We calculate the band gap of 15 crystals that contain selenium one by one with PBE+D3(BJ) in ABINIT 10.8.3 until one reaches 3.8 eV within 0.1 eV. All structures have already been relaxed with PBEsol, and we use them as they are. For every candidate, the mean atomic mass is known in advance. The table lists it.

<table>
<tr><th>candidate</th><th>structure</th><th>mean atomic mass (u)</th></tr>
<tr><td>Mg3SeS2</td><td>I-4m2</td><td>36</td></tr>
<tr><td>LiBiSe2</td><td>R-3m</td><td>93</td></tr>
<tr><td>Cd2HgTe2Se</td><td>P3m1</td><td>127</td></tr>
<tr><td>Ba2SeSO6</td><td>Pm</td><td>48</td></tr>
<tr><td>Mg2ZnCdSe2S2</td><td>Cmm2</td><td>56</td></tr>
<tr><td>MgCd5Se6</td><td>P3m1</td><td>88</td></tr>
<tr><td>Zn2HgTe2Se</td><td>P3m1</td><td>111</td></tr>
<tr><td>Mg2HgTe2Se</td><td>P3m1</td><td>97</td></tr>
<tr><td>Cd3SeS2</td><td>I-4m2</td><td>80</td></tr>
<tr><td>NaBiSe2</td><td>R-3m</td><td>97</td></tr>
<tr><td>Mg3CdSe2S2</td><td>Cmm2</td><td>51</td></tr>
<tr><td>Cd2HgSe3</td><td>P3m1</td><td>110</td></tr>
<tr><td>MgCd2Se3</td><td>I-4m2</td><td>81</td></tr>
<tr><td>Zn3CdSe2S2</td><td>Cmm2</td><td>66</td></tr>
<tr><td>MgZn2CdSe2S2</td><td>P2</td><td>61</td></tr>
</table>

Among crystals that contain selenium, a higher mean atomic mass mostly goes with a smaller band gap, according to earlier results. The search uses this to pick candidates. First we calculate Zn3CdSe2S2 and obtain 1.3 eV. The result is too low, so we move to a crystal with a lower mean atomic mass: Ba2SeSO6, with 48 u. It gives 3.8 eV. The result identifies this crystal as the one sought, which completes the search.